## Which share of Zn replaced by Cd gives ZnTe (zinc blende) the required lattice parameter a

We search for the share of Zn replaced by Cd that brings the lattice parameter a of ZnTe (zinc blende) to 6.1539 Å within 0.0200 Å, using PW91 in SIESTA. We can run calculations only at 0, 25, 50, 75 and 100 %.

The search begins at 50 %, which gives 6.3637 Å. Too high. Since one point does not fix the direction, a second run at 0 % follows and yields 6.1562 Å. That result meets the tolerance, and the search ends after two runs.